How a crystal with a target isotopically pure lattice thermal conductivity at 300 K is picked out from crystals that contain tellurium

The task is to find which of 15 crystals that contain tellurium has an isotopically pure lattice thermal conductivity at 300 K of 12.19 W/(m K), within 0.40 W/(m K). For this, the isotopically pure lattice thermal conductivity at 300 K of one candidate after another is calculated with r2SCAN, using the unnamed code. The mean atomic mass of each candidate is already known and is listed in the following table.

```
candidate,structure,mean atomic mass (u)
CdHgTeSe,Pmm2,129.89
Tl2CuAgTe4,I-4,136.32
SnPb6Te7,R-3m,161.08
HgZnTe2,P-4m2,130.29
Zn2CdTe3,P3m1,104.33
Cd3HgTe2Se2,P3m1,118.87
MgCd5Te4Se2,P3m1,104.56
MgZn3Te4,P3m1,91.36
Cd5Te2Se2S,R3m,100.73
ZnAg2GeTe4,I-4,108.02
Zn2TeSe,I-42d,84.33
Zn3CdTe4,Pmm2,102.37
ZnCd2Te3,P3m1,112.17
ZnCd5Te4Se2,P3m1,107.98
Al4CdAs4Te,R3m,64.76
```

Earlier results for crystals that contain tellurium show that those with a higher mean atomic mass mostly have a lower isotopically pure lattice thermal conductivity at 300 K. This is used to guide the choice of the next candidate.

1. The first candidate is Zn3CdTe4, for which an isotopically pure lattice thermal conductivity at 300 K of 7.86 W/(m K) is obtained.
2. This result is too low, so a crystal with a lower mean atomic mass is chosen next: Al4CdAs4Te, whose mean atomic mass is 64.76 u. It gives 12.11 W/(m K).

The crystal that was sought has thus been found.